We looked for the biaxial strain in the (0001) plane at which Zr3HfSe8 (P-3m1) has a mean nearest-neighbour distance of 2.686 Å, to within 0.001 Å, using MACE-MPA-0+D3(BJ) in MACE. Calculations could be set up at 0, +0.5, +1 and +1.5 % and at no other settings.

The first run, at 0 %, gave 2.676 Å. Because stretching a crystal usually moves its atoms apart and the last result was too low, the next setting followed directly: +1 %. Its run gave 2.683 Å.

A straight line through the last two runs reached the target at about +1.43 %. The nearest available setting was +1.5 %, which gave 2.687 Å. This was within the tolerance, so the search ended after three runs.